### Electron affinity search among single layers

Candidates: 10 single layers. Target electron affinity 4.4 eV ± 0.1 eV. One calculation per candidate, PBEsol, VASP.

From earlier calculations, band gap is already available for each candidate:

```
candidate,band gap (eV)
ZrHf4TiS12,0.7
BiAsTe2Se,0.5
TiRuCl6,0.9
Ge3Sn3Se8S4,0.3
NaGaI4,1.0
SiGe10P12C,1.2
Nb2MoSe3S3,0.2
Bi6Te6Se2S,0.8
HfSnS4,0.2
MnCdBr2Cl2,1.8
```

Guide for the search: in earlier results for single layers, electron affinity mostly falls as band gap rises, a larger band gap going with a smaller electron affinity.

The first candidate, BiAsTe2Se, gives 4.6 eV.

Above target, so larger band gap next: ZrHf4TiS12, band gap 0.7 eV, gives 5.5 eV.

Away from the target with ZrHf4TiS12, contrary to what band gap suggested. Continuing the search. As the value was too high, I moved to MnCdBr2Cl2, whose band gap of 1.8 eV is larger. It gave 4.4 eV.

This is the crystal sought. Search closed.